**Screening crystals that contain boron for a target mean nearest-neighbour distance**

The goal is a mean nearest-neighbour distance of 2.373 Å, with a tolerance of 0.030 Å. We go through 14 crystals that contain boron one at a time and calculate the mean nearest-neighbour distance with MACE-MPA-0 in MACE.

The following table gives the mean atomic mass of the candidates, known before the search.

| candidate | structure | mean atomic mass (u) |
|---|---|---|
| In3BN4 | P3m1 | 51.4 |
| Zn2AgBO4 | I-42m | 39.2 |
| Ir2B | antifluorite | 131.8 |
| Al3GaIn6B2Sb12 | P1 | 96.8 |
| Ta6WB7 | C2/m | 96.1 |
| B2SbP | R3m | 43.6 |
| B4Sb3P | P-43m | 54.9 |
| YScB2O6 | R-3 | 25.1 |
| GaB2N3 | P3m1 | 22.2 |
| In3Pt3BC | Amm2 | 119.1 |
| Al3B3AsN5 | Cm | 21.5 |
| Co2NiPtB4 | Pm | 51.9 |
| K3Nb3B2O12 | P-62m | 30.5 |
| GaCu2BS4 | I-42m | 42.0 |

The choice follows a trend in earlier results for crystals that contain boron: where the mean atomic mass is higher, the mean nearest-neighbour distance is mostly larger as well.

1. For the first candidate, B2SbP, the calculation yields a mean nearest-neighbour distance of 2.055 Å.
2. The result lies below the target. We move to a higher mean atomic mass and take Ta6WB7 (96.1 u), which yields 2.277 Å.
3. A linear estimate from the last two results points to a mean atomic mass near 118.8 u. The closest remaining candidate is In3Pt3BC, at 119.1 u, and it yields 2.354 Å.

That identifies the crystal in question, which ends the search after three runs.